For Ag2Mo5 (Fmmm), the biaxial strain in the (001) plane is varied until the volume per atom reaches 15.6 Å³, within 0.1 Å³. Each value comes from r2SCAN in VASP 6.6.1. Only the settings -2.25, -1.5, -0.75 and 0 % are available for runs.

We start at 0 % and obtain 16.1 Å³.

Stretching a crystal usually gives it more volume. With the value so far too high, the search continues at −0.75 %, which yields 15.9 Å³.

The direction was right, the step too short. At −1.5 %, further on, the result is 15.8 Å³.

The last step went the right way but not far enough, so the next run is at −2.25 %. It gives 15.6 Å³.

The result lies within the tolerance, and the search ends after four runs.